**Which strain along [001] under uniaxial stress gives W3MoO12 (P4) the wanted volume per atom**

The question is at which strain along [001] under uniaxial stress the volume per atom of W3MoO12 (P4) reaches 13.621 Å³, within 0.020 Å³. I answered it with PBEsol calculations in VASP 6.6.1. The available settings for runs are -2, -1, 0, +1 and +2 %, and no others.

The first setting is 0 %. The result is 13.522 Å³.
The value so far is too low. Since stretching a crystal usually gives it more volume, the next run was +1 %, which gave 13.609 Å³.
The result is within the tolerance. The search is finished after two runs.